# Setting the density of LiZnAs (half-Heusler) by means of strain along [110] under uniaxial stress

The density of LiZnAs (half-Heusler) depends on the strain along [110] under uniaxial stress. The aim is a value of 4.763 g/cm³, within 0.006 g/cm³. The runs use PBEsol in Quantum ESPRESSO. Calculations are available only at -2, -1, 0, +1 and +2 %.

The starting point is 0 %. There the value is 4.821 g/cm³. A result that is too high calls for a change of setting. The change is chosen because stretching a crystal usually lowers its density. +2 % is taken next. It yields 4.763 g/cm³. This meets the target. At +2 % the value is 4.763 g/cm³. The search took two runs.